The mean nearest-neighbour distance of crystals that contain selenium compared with a target value

We look for a crystal with a mean nearest-neighbour distance of 2.6935 Å, allowing 0.0100 Å, among 11 crystals that contain selenium. One candidate at a time is calculated with PBE+D3(BJ) in VASP 6.6.1. The mean atomic mass of each candidate is already known and is listed in the table below.

| candidate | structure | mean atomic mass (u) |
|---|---|---|
| Sc4Bi2Te8Se | Cm | 113.17 |
| Pt2TeSe2S | P3m1 | 117.96 |
| HfSn3SeS7 | P3m1 | 69.83 |
| Hf4Te3Se4S | P3m1 | 120.39 |
| Re2Sn2SeS7 | Pm | 76.10 |
| Hf3Te2Se4 | P-3m1 | 122.95 |
| Nb2Mo2SeS7 | P3m1 | 56.76 |
| TiMoTe2Se2 | P-6m2 | 92.83 |
| Hf2Pt3Se10 | P-3m1 | 115.46 |
| ZrTi2Se3S3 | P3m1 | 57.78 |
| Mo2Sn2Se7S | P3m1 | 84.51 |

Earlier data on crystals that contain selenium show a tendency that helps here. Those with a higher mean atomic mass mostly also have a larger mean nearest-neighbour distance, and the next candidate is chosen accordingly.

The first candidate is Hf2Pt3Se10, with a mean nearest-neighbour distance of 2.5786 Å. That is too low, so the next candidate has a higher mean atomic mass: Hf3Te2Se4, with 122.95 u. It gives 2.7341 Å. Joining the last two results by a straight line, the target falls at a mean atomic mass of roughly 120.99 u. Among those left, Hf4Te3Se4S with 120.39 u is nearest, and its result is 2.6705 Å. After three runs, the search ends without a match. The results so far and the rule that guided the search place the wanted crystal at a mean atomic mass between 120.39 u and 122.95 u, yet none of the untried candidates falls in that range. The closest result was that of Hf4Te3Se4S, at 2.6705 Å.